**The biaxial strain in the (001) plane at which ZnCdP2S6 (C2) reaches the wanted in-plane stress**

In this part we want to find the biaxial strain in the (001) plane at which the in-plane stress of ZnCdP2S6 (C2) reaches -3.2 GPa, within 0.3 GPa. To answer this we ran calculations with PBE+D3(BJ) in VASP. The calculations could be done at -2, -1, +1 and +2 % only.

The run at -1 % comes out at -1.5 GPa. Since more stretching needs more tensile stress and our value was too high, it made sense to try -2 % next. That run gave -3.0 GPa. This is close enough to -3.2 GPa, and we are done after two runs.